**Crystals of space group P6_3/mmc that contain silver: search for a crystal with the required mean nearest-neighbour distance**

Calculations with r2SCAN in VASP were run one candidate at a time to find which of 12 crystals of space group P6_3/mmc that contain silver gives a mean nearest-neighbour distance of 2.5893 Å within 0.0500 Å. For all candidates, the mean atomic mass was available beforehand, as listed below.

| candidate | mean atomic mass (u) |
|---|---|
| Zn2Ag | 79.5 |
| SrAgAs | 90.1 |
| AgB | 59.3 |
| Ag2CO3 | 46.0 |
| LiAg3 | 82.6 |
| NaAgCO3 | 31.8 |
| Ag3Sn | 110.6 |
| MgAg2Pb | 111.8 |
| YAgO2 | 57.2 |
| Zr2AgC | 75.6 |
| Ag | 107.9 |
| Al3Ag | 47.2 |

For crystals of space group P6_3/mmc that contain silver, earlier results indicated that the mean nearest-neighbour distance was mostly larger where the mean atomic mass was higher. The search made use of this.

A first calculation for NaAgCO3 returned 1.6815 Å. With the result too low, the search moved to a higher mean atomic mass: LiAg3 (82.6 u), which gave 2.8399 Å. A straight line through the last two results put the target at a mean atomic mass of about 71.6 u. Of the remaining candidates, Zr2AgC came nearest (75.6 u) and gave 2.4897 Å. A straight-line estimate through the two latest results pointed to a mean atomic mass near 77.6 u. Among the candidates left, Zn2Ag (79.5 u) was closest. Its result was 2.6172 Å. The result met the target of 2.5893 Å within the tolerance, so this was the crystal being sought.